Here the question is which of 12 films with (100) faces gives a minimum direct gap of 0.6 eV. A deviation of 0.1 eV is allowed. The minimum direct gap is calculated candidate by candidate, using PBE in VASP.

Earlier calculations give the mean nearest-neighbour distance of each candidate. The table lists them.

```
candidate       crystal structure                    film  mean nearest-neighbour distance (Å)
Mg5CdO6(100)                 C2/m                  13.9 Å                                2.095
CeFeSi(100)                P4/nmm                   4.0 Å                                2.191
Li2SO4(100)                P2_1/c                   8.1 Å                                1.614
Mg2ZnO3(100)                 C2/m                  19.2 Å                                2.123
Al3Ga2As5(100)              I-4m2                   8.1 Å                                2.463
AlIn2Sb3(100)               I-4m2                   6.9 Å                                2.789
Al5SbAsP3(100)                  –  8 Å, Sb at the surface                                2.383
Sr2ZrTiO6(100)               I4/m                  11.4 Å                                2.061
Sn4PbSe5(100)              I4/mmm                   8.6 Å                                2.819
TiGeO4(100)                  Cmmm                   6.5 Å                                1.844
AlGa2P3(100)               Cmc2_1                  11.6 Å                                2.352
GaPO4(100)                    I-4                   7.5 Å                                1.596
```

The choice is guided by earlier results. In films with (100) faces, the mean nearest-neighbour distance and the minimum direct gap mostly move in opposite directions. A larger mean nearest-neighbour distance points to a smaller minimum direct gap.

The first calculation is for Sr2ZrTiO6(100). It gives a minimum direct gap of 3.0 eV.

That is too high. So the next crystal should have a larger mean nearest-neighbour distance. The choice is AlIn2Sb3(100), with a mean nearest-neighbour distance of 2.789 Å. It gives 0.6 eV.

This is the crystal we were looking for.